The task is to pick, from 11 crystals of two elements, a crystal with a minimum direct gap of 1.7 eV within 0.3 eV. We calculate the minimum direct gap with HSE06@PBE in GPAW 26.7.0, one candidate at a time. The crystal structures had been relaxed beforehand with PBEsol. Below we list the mean atomic mass of all candidates, which is already known.

| candidate | mean atomic mass (u) |
|---|---|
| ZnSe (wurtzite) | 72.18 |
| CaI2 (Pnnm) | 97.96 |
| MgBr2 (rutile) | 61.37 |
| SiSn (zinc blende) | 73.40 |
| NaBr (zinc blende) | 51.45 |
| KH (rock salt) | 20.05 |
| CaF2 (rutile) | 26.02 |
| SiO2 (P3_221) | 20.03 |
| AlCl2 (Pnna) | 32.63 |
| La2O3 (P-3m1) | 65.16 |
| Ca3Sb2 (P-3m1) | 72.75 |

The choice is guided by a trend seen in earlier results for crystals of two elements: a higher mean atomic mass mostly comes with a smaller minimum direct gap.

A first calculation for La2O3 yields a minimum direct gap of 5.8 eV. The value lies above the target, so the next candidate should have a higher mean atomic mass. We choose SiSn (73.40 u) and obtain 1.3 eV. A linear estimate from the last two results suggests a mean atomic mass near 72.67 u. The closest remaining candidate is Ca3Sb2, at 72.75 u, which yields 1.6 eV. The result agrees with 1.7 eV within the tolerance, so this is the crystal that was sought.